We search among 13 sheets that contain antimony for one with an electron affinity of 1.761 eV within 0.100 eV, computing one candidate after the other with HSE06@PBE in GPAW. The structures come from a prior relaxation with r2SCAN+D3(BJ). Earlier calculations supply the band gap for all candidates. We list them in the table below.

```
candidate            form  band gap (eV)
Sb4Te5Se     single layer            0.9
Bi2Sb2Te5Se      3 layers            0.6
Bi3SbTe6     single layer            1.3
Sb2S3        single layer            2.0
BiSbTeSe2        3 layers            1.1
SbPO4            2 layers            5.5
Ge3Sb2O9         2 layers            4.8
AgSbP2Se6    single layer            2.3
SbI3             2 layers            2.7
BiSbI6           2 layers            2.8
Sb2S2O           2 layers            2.4
BiSb3Se6     single layer            1.1
BiSbS2I2         2 layers            2.3
```

Earlier results for sheets that contain antimony show that those with a larger band gap mostly have a smaller electron affinity. We use this to guide the choice.

1. The search begins with Sb2S3 and obtains 3.841 eV.
2. That is too high, so we take a crystal with a larger band gap: SbPO4, with 5.5 eV. It gives 1.796 eV.

That matches the target 1.761 eV within the tolerance, and the search stops at this crystal after two runs.